Here the task is to pick, out of 10 crystals that contain fluorine, one whose minimum direct gap is 6.978 eV, within 0.100 eV. Each candidate is run separately with PBEsol in Elk 10.4.9. Before these runs, all structures were relaxed with r2SCAN. For all candidates, the mean atomic mass is known beforehand:

```
candidate	mean atomic mass (u)
CsF (rock salt)	76.0
MgF2 (rutile)	20.8
LiF (rock salt)	13.0
NaF (rock salt)	21.0
RbCdF3 (cubic perovskite)	51.0
CaF2 (fluorite)	26.0
RbZnF3 (cubic perovskite)	41.6
CdF2 (fluorite)	50.1
RbMgF3 (cubic perovskite)	33.4
RbCaF3 (cubic perovskite)	36.5
```

Earlier results for crystals that contain fluorine show that those with a higher mean atomic mass mostly have a smaller minimum direct gap, which helps guide the choice.

For CsF, the first candidate, the calculation gives 5.655 eV. The value falls short, so the choice falls on RbCdF3, which has a lower mean atomic mass of 51.0 u. It gives 4.629 eV. That moved away from the target for RbCdF3, so the rule based on mean atomic mass clearly has limits. Since the result is below the target, I picked NaF, with a lower mean atomic mass of 21.0 u, and got 6.386 eV. Since the result is below the target, I picked LiF, with a lower mean atomic mass of 13.0 u, and got 9.230 eV. Drawing a straight line through the last two points, the target sits near a mean atomic mass of 19.3 u. The closest remaining candidate is MgF2 at 20.8 u, which gives 7.029 eV. It falls within the tolerance, so the crystal has been found.